Matching a target minimum direct gap among crystals of four elements

Among 10 crystals of four elements, which one comes to a minimum direct gap of 1.3 eV, within 0.1 eV? To find out, LDA calculations are run in CP2K 2026.2, one crystal at a time. Before these calculations, the structures had been relaxed with PBE. For every candidate the mean atomic mass is known in advance. It is given in the table below.

| candidate | mean atomic mass (u) |
|---|---|
| VGaSb4O10 (Cm) | 47.98 |
| NaGaSi2O6 (C2/c) | 24.49 |
| ScAlGa2O6 (R3) | 30.74 |
| Zn4CdSnO6 (Cm) | 49.05 |
| Sc2P3H3O9 (P6_3/m) | 19.40 |
| LaSc2AlO6 (R3) | 35.18 |
| Al4GaSb2As3 (R3m) | 64.59 |
| NaAlAsI (Fmmm) | 62.95 |
| CsTlICl (P4mm) | 124.91 |
| YAl3B2N6 (P3m1) | 22.96 |

To choose among the candidates, we use what earlier results show for crystals of four elements: a higher mean atomic mass mostly comes with a smaller minimum direct gap.

The search begins with ScAlGa2O6, whose minimum direct gap is 3.8 eV.

Too high, so a higher mean atomic mass is wanted next. Al4GaSb2As3, with 64.59 u, gives 0.3 eV.

The linear estimate from the last two results is a mean atomic mass of about 54.92 u. The closest remaining candidate is Zn4CdSnO6 (49.05 u). It gives 1.1 eV.

A linear estimate through the last two points gives a mean atomic mass of about 45.16 u. The remaining crystal closest to that is VGaSb4O10, at 47.98 u. It comes out at 2.2 eV.

The runs are finished, with no crystal reaching the target. The search rule and the results collected so far suggest a mean atomic mass between 47.98 u and 49.05 u. Among the candidates not yet tried, none falls between these two values. The best result came from Zn4CdSnO6, at 1.1 eV.